Among 13 crystals that contain mercury, we seek one with a mean nearest-neighbour distance of 2.3425 Å (within 0.0200 Å). Candidates are calculated singly, with PBEsol in the unnamed code, until one meets this. The candidates, with their known mean atomic mass, are listed in the following table.

\begin{tabular}{lrr}
\hline
candidate & structure & mean atomic mass (u) \\
\hline
Cu2HgSnS4 & I-42m & 71.8 \\
Mg2CdHgTe4 & P3m1 & 109.0 \\
Zn2CdHg3Te3S3 & Cm & 110.3 \\
Cu2HgGeTeSeS2 & Cm & 83.9 \\
Hg3As2 & Pn-3m & 150.3 \\
Hg6Te3SeS2 & P31m & 144.1 \\
ZnCd3Hg2O6 & Cm & 75.0 \\
HgTe & P6\_422 & 164.1 \\
CdHgS2 & R3m & 94.3 \\
Cd3HgSe4 & R-3m & 106.7 \\
CdHgS2 & P3m1 & 94.3 \\
Zn3HgSe4 & Cm & 89.1 \\
HgAsSe2 & R-3m & 108.4 \\
\hline
\end{tabular}

The choice is guided by earlier results for crystals that contain mercury, in which those with a higher mean atomic mass mostly have a larger mean nearest-neighbour distance as well.

The search begins with Zn2CdHg3Te3S3, for which the calculation gives 2.4814 Å. That is too high, so the next candidate is a crystal with a lower mean atomic mass: CdHgS2 (R3m), whose mean atomic mass is 94.3 u. It gives 2.5290 Å. With CdHgS2 (R3m) the value moved in the wrong direction, which shows that mean atomic mass does not decide everything. The search continues. As the result lies above the target, the next choice is Cu2HgSnS4, with a lower mean atomic mass of 71.8 u. It gives 2.3333 Å. Since this agrees with 2.3425 Å, the crystal sought has been found, after three runs.